### Solving for biaxial strain in the (0001) plane: the minimum direct gap of Al3GaO6 (R-3)

We look for the biaxial strain in the (0001) plane that brings the minimum direct gap of Al3GaO6 (R-3) to 4.868 eV within 0.020 eV, using PBEsol in VASP. The set of possible settings consists of -2, -1, 0, +1 and +2 % and nothing in between.

We begin with +1 %. The result is 4.631 eV.

This falls short of the target, and one point cannot tell the direction. A second run at +2 % gives 4.491 eV.

The last two runs, joined by a straight line, reach the target near -0.7 %. The run at -1 %, the nearest setting, returns 4.864 eV.

This matches the target 4.868 eV within the tolerance, so no further run is needed. The search uses three runs.